## Searching crystals of space group P-42m that contain phosphorus for a target formation energy

The task is to pick out, from 12 crystals of space group P-42m that contain phosphorus, one with a formation energy of −0.40 eV/atom within 0.06 eV/atom. The candidates are calculated singly with PET-MAD-S 1.6 in UPET. We already have the volume per atom for all candidates from earlier work, as follows.

| candidate | volume per atom (Å³) |
|---|---|
| BaNaGa2InP4 | 26.7 |
| Mg2ZnAs2P4 | 21.3 |
| In4AsPN2 | 20.7 |
| B4Sb2AsP | 15.2 |
| In4As2PN | 24.0 |
| Y4P2Se2S | 31.1 |
| In4Sb2AsP | 30.8 |
| Ga4Sb2AsP | 25.0 |
| Y4P2SeS2 | 30.3 |
| In4SbAs2P | 29.2 |
| MgZn2As2P4 | 20.6 |
| In4AsP2N | 23.4 |

For crystals of space group P-42m that contain phosphorus, past results suggest that a lower formation energy usually comes with a larger volume per atom. We pick candidates with that in mind. First up is Y4P2SeS2, with a formation energy of −1.57 eV/atom. Since we fell short, the next candidate is MgZn2As2P4, whose volume per atom is smaller at 20.6 Å³. It comes out at 0.02 eV/atom. The straight line through the last two results reaches the target at a volume per atom of about 23.2 Å³, so In4AsP2N, with 23.4 Å³, is next. It comes out at −0.20 eV/atom. A straight line through the last two results puts the target at a volume per atom of about 25.9 Å³. Of the candidates left, BaNaGa2InP4 comes closest, with 26.7 Å³, and it gives −0.28 eV/atom. That is too high, so we moved to a crystal with a larger volume per atom: In4SbAs2P, at 29.2 Å³. It gives −0.31 eV/atom. We are stopping the search at this point. Based on what we have computed and on the rule we followed, the wanted volume per atom lies somewhere between 29.2 Å³ and 30.3 Å³. None of the candidates still untried sits in that interval. For the record, In4SbAs2P's value of −0.31 eV/atom was the closest we got.